Which of the crystals that contain vanadium has the wanted shear modulus

Which of 10 crystals that contain vanadium has a shear modulus of 93.99 GPa, within 3.00 GPa? The shear modulus is calculated for one candidate at a time, with PET-OMat-S in UPET. The formation energy of every candidate is known from earlier calculations. Here they are.

| candidate | formation energy (eV/atom) |
|---|---|
| Ti2Nb2VN5 (I4mm) | -1.272 |
| V2CrRh5 (Cm) | -0.283 |
| V2W3 (C2/m) | -0.064 |
| TiV2Fe3 (P-3m1) | -0.218 |
| Hf2V2SiGe (P4mm) | -0.668 |
| VCu8 (I4/mmm) | 0.097 |
| V2NiMoSi2 (R3m) | -0.111 |
| Zr2VIr3Si3 (Amm2) | -0.927 |
| ScHf2V (Pmm2) | 0.221 |
| NbVC2 (P-6) | -0.019 |

For crystals that contain vanadium, those with a higher formation energy mostly have a lower shear modulus. This guides the choice.

First candidate: VCu8. Result: 43.09 GPa. The value is too low. A lower formation energy should help, so we try Zr2VIr3Si3 (-0.927 eV/atom). It gives 94.28 GPa. This is the crystal we were looking for.